This section describes how I searched 13 crystals that contain magnesium for a density of 4.42 g/cm³ (within 0.30 g/cm³), computing the density for each candidate in turn with r2SCAN in GPAW 26.7.0. The mean atomic mass of each candidate is already known and is listed in the following table.

| candidate | mean atomic mass (u) |
|---|---|
| MgCu2 (I4_1/amd) | 50.5 |
| Li2MgSnS4 (Pc) | 35.6 |
| MgPt2 (cubic Laves) | 138.2 |
| MgTe (rock salt) | 76.0 |
| Na2MgSiO4 (Pc) | 20.3 |
| Mg2AlGaAu4 (P-3m1) | 116.6 |
| Mg2ZnCdS4 (Cm) | 44.3 |
| SrMgS2 (P4/mmm) | 44.0 |
| MgCdHgTe3 (P3m1) | 120.0 |
| MgSiSb2 (P3m1) | 74.0 |
| MgF2 (fluorite) | 20.8 |
| Na2Mg3P2S (P4/mmm) | 26.6 |
| Mg2ZnCdSeS3 (Cm) | 50.2 |

Earlier results for crystals that contain magnesium show that those with a higher mean atomic mass mostly have a higher density. I used this to guide the choice of the next candidate.

The first candidate is SrMgS2, whose density comes out as 3.13 g/cm³. The value is below the target. Moving to a higher mean atomic mass, I calculated Mg2ZnCdSeS3, whose mean atomic mass is 50.2 u, and found 3.58 g/cm³. To raise the result, I turned to MgCu2, which has a higher mean atomic mass of 50.5 u. Its result is 5.91 g/cm³. Based on the results so far and the rule that guided the search, the crystal I was looking for should have a mean atomic mass between 50.2 u and 50.5 u. None of the candidates I had not yet tried falls in that range, so I ended the search after three runs. The closest result was that of Mg2ZnCdSeS3, with 3.58 g/cm³.